This section follows a search through 9 crystals that contain tin for a formation energy of -1.98 eV/atom, with a tolerance of 0.08 eV/atom, where each candidate was calculated in turn with PBE in Quantum ESPRESSO.

The following table gathers the volume per atom of the candidates, taken from earlier calculations.

```json
[
  {"candidate": "Sn3Te2S", "structure": "P-3m1", "volume per atom (Å³)": 29.845},
  {"candidate": "Rb2SnI6", "structure": "Fm-3m", "volume per atom (Å³)": 46.483},
  {"candidate": "Ti2SnPbO6", "structure": "P4mm", "volume per atom (Å³)": 14.019},
  {"candidate": "Sn4Te2SeS", "structure": "Pmm2", "volume per atom (Å³)": 29.881},
  {"candidate": "Ge2Sn2Te3Se", "structure": "Cm", "volume per atom (Å³)": 29.546},
  {"candidate": "SnPb4SeS4", "structure": "I4mm", "volume per atom (Å³)": 27.505},
  {"candidate": "Si2Ge3Sn", "structure": "P3m1", "volume per atom (Å³)": 24.409},
  {"candidate": "BaSnSO6", "structure": "F-43m", "volume per atom (Å³)": 12.644},
  {"candidate": "SrCaTiSnO6", "structure": "I-4", "volume per atom (Å³)": 12.562}
]
```

The choice of candidates was guided by a trend seen earlier for crystals that contain tin: where the volume per atom is larger, the formation energy is mostly higher as well. Starting with SrCaTiSnO6, the calculation yields -2.65 eV/atom. The value is too low, which points to a crystal with a larger volume per atom, and Si2Ge3Sn, whose volume per atom is 24.409 Å³, yields 0.08 eV/atom. A linear estimate based on the last two results suggests a volume per atom of about 15.470 Å³. The nearest remaining candidate is Ti2SnPbO6, at 14.019 Å³, with a result of -2.30 eV/atom. No untried candidate lies in the range where the search now points. The results so far, read together with the guiding rule, indicate a volume per atom between 14.019 Å³ and 24.409 Å³ for the wanted crystal, and every candidate not yet computed lies outside it. The search therefore concludes here, with Ti2SnPbO6 at -2.30 eV/atom as the closest result.